This search runs through 8 crystals of space group P6_3/m one by one. It stops at a band gap of 5.67 eV, within 0.20 eV. All calculations use HSE06 in VASP. The geometries are r2SCAN-relaxed. The mean atomic mass of all candidates is already at hand:

\begin{tabular}{lr}
\hline
candidate & mean atomic mass (u) \\
\hline
Ge3Bi2O9 & 55.70 \\
Sn3Sb4 & 120.45 \\
CaMg2S3O12 & 20.94 \\
Ge3As4 & 73.94 \\
Sn3As4 & 93.69 \\
Ba4Ta2O9 & 70.35 \\
Si3N4 & 20.04 \\
Ge3N4 & 39.13 \\
\hline
\end{tabular}

For crystals of space group P6_3/m, mean atomic mass and band gap tend to move in opposite directions. Earlier results show a higher mean atomic mass mostly paired with a smaller band gap. This steers the choice. The first candidate is Ge3N4. Its band gap comes out at 3.72 eV. The value lies below the target. A candidate with a lower mean atomic mass is needed. Si3N4, at 20.04 u, gives 5.79 eV. This crystal fits the requirement. No further candidates are needed.